We look for the shear strain between [110] and [001] that brings the mean nearest-neighbour distance of ZnTe (zinc blende) to 2.632 Å, allowing a deviation of 0.001 Å. Each run uses PET-OMat-S+D3(BJ) in UPET. We are restricted to runs at 0, +1.5, +3 and +4.5 %.

We start at +3 %. The result is 2.628 Å. The first result falls short of the target. A second point is needed to see the direction, so we calculate at +4.5 % and get 2.623 Å.

From a straight line through the two latest points, the target should be near +1.8 %. At +1.5 %, the nearest possible setting, we get 2.632 Å. Since this value lies within the tolerance, no further run is needed.